### Target mean nearest-neighbour distance within a set of crystals of space group P-6m2

This section searches 11 crystals of space group P-6m2 for one with a mean nearest-neighbour distance of 2.84 Å within 0.04 Å. Each candidate's mean nearest-neighbour distance is calculated in turn with rVV10, using VASP.

The mean atomic mass is already known for every candidate and is listed below.

```
candidate  mean atomic mass (u)
WMoSe2S2                  83.64
Ga2PN                     46.11
ScB2N3                    18.10
Ti4AlGaC2                 39.02
TaMoTe4                  131.22
Al2PN                     24.74
WTeS                     114.50
BePbS2                    70.08
In2IN                     92.64
B2PN                      16.65
In2PN                     68.66
```

For crystals of space group P-6m2, previous results indicate that the mean nearest-neighbour distance is mostly larger where the mean atomic mass is higher, and the search makes use of this.

1. A first calculation, for In2PN, returns 2.35 Å.
2. With the value below the target, a candidate with a higher mean atomic mass is needed, and WTeS (114.50 u) gives 2.62 Å.
3. The value falls short of the target, so the next candidate should have a higher mean atomic mass. TaMoTe4, at 131.22 u, gives 2.81 Å.

That matches the target of 2.84 Å to within tolerance, so this crystal is the one sought, found after three runs.